# The density across crystals of four elements and the search for a target value

The question: which of 10 crystals of four elements has a density of 5.57 g/cm³, within 0.10 g/cm³? The density is calculated with r2SCAN+D3(BJ)-ATM+SOC in the unnamed code, one candidate at a time.

The candidates and their known mean atomic mass:

| candidate | structure | mean atomic mass (u) |
|---|---|---|
| Al4Te2SeS | P3m1 | 59.3 |
| In4SbAsP2 | R3m | 89.7 |
| BiSbSe2S | P2/m | 104.1 |
| CdAg2GeTe4 | I-42m | 113.9 |
| Zn3Be3TeSe5 | Cm | 62.1 |
| Al4SbAsP2 | R3m | 45.8 |
| H4SeCN2 | Pmc2_1 | 15.4 |
| ZnBeTeSe | P1 | 70.2 |
| TeH4CN2 | Pnma | 21.5 |
| Li2ZrTeO6 | R3 | 32.9 |

The trend holds within crystals of four elements. Earlier results link a higher mean atomic mass to a higher density in most cases. So the mean atomic mass guides the choice.

1. We calculate Al4SbAsP2 first. Its density is 3.32 g/cm³.
2. We are below the target. We pick a crystal with a higher mean atomic mass. That is BiSbSe2S, with 104.1 u, and it gives 6.37 g/cm³.
3. The linear estimate from the last two results is a mean atomic mass of about 88.8 u. Among the remaining candidates, In4SbAsP2 is nearest, with 89.7 u. The result is 5.26 g/cm³.

The search ends here without a match. From the results so far and the rule that guided the search, the wanted crystal should have a mean atomic mass between 89.7 u and 104.1 u. None of the untried candidates has a mean atomic mass in that range. The closest result was that of In4SbAsP2, at 5.26 g/cm³.